The question addressed here is which of 12 crystals of space group Pm-3m reaches a density of 11.20 g/cm³, allowing a deviation of 0.30 g/cm³. Candidates were calculated singly with WC in Quantum ESPRESSO 7.5. Each candidate is listed below together with its known mean atomic mass.

| candidate | mean atomic mass (u) |
|---|---|
| TaO | 98.47 |
| Ti3AlC | 36.52 |
| La3YO | 104.33 |
| Ti3AlGe | 48.64 |
| Pb3BiN | 168.92 |
| Ca3SiO | 32.86 |
| TaNb3C4 | 63.46 |
| Sc3InN4 | 38.21 |
| Ca3CdF8 | 32.05 |
| SbO | 68.88 |
| Ti3TaC4 | 46.57 |
| Ti3AlSi | 39.73 |

Among crystals of space group Pm-3m, a higher mean atomic mass has in earlier results mostly gone together with a higher density, and the search makes use of this. Starting with Ti3AlSi, the result is 3.49 g/cm³. The value lies below the target. La3YO, whose mean atomic mass is higher at 104.33 u, is therefore calculated next and gives 6.55 g/cm³. As the result falls short of the target, the search moves to a higher mean atomic mass. The next candidate, Pb3BiN (168.92 u), yields 11.00 g/cm³. This is the crystal that was looked for, and the search concludes after three runs.